## The strain along [0001] under uniaxial stress that gives Be (hcp) a chosen Drude plasma energy

For Be (hcp), the Drude plasma energy depends on strain along [0001] under uniaxial stress. The aim is a value of 5.693 eV, within 0.040 eV. The calculations are done with optB88-vdW in VASP 6.6.1. The settings at which a calculation may be performed are restricted to -2.4, -1.2, 0, +1.2 and +2.4 %.

The first run is at −1.2 %. It gives 5.813 eV. The value is too high. With one run, the direction is open. A second run at 0 % yields 5.593 eV. The available settings cannot reach 5.693 eV. The target lies between the results of the neighbours −1.2 % and 0 %. Each result is outside the tolerance. The nearer one belongs to 0 %: 5.593 eV. On a straight line, the target would be reached at about −0.5 %.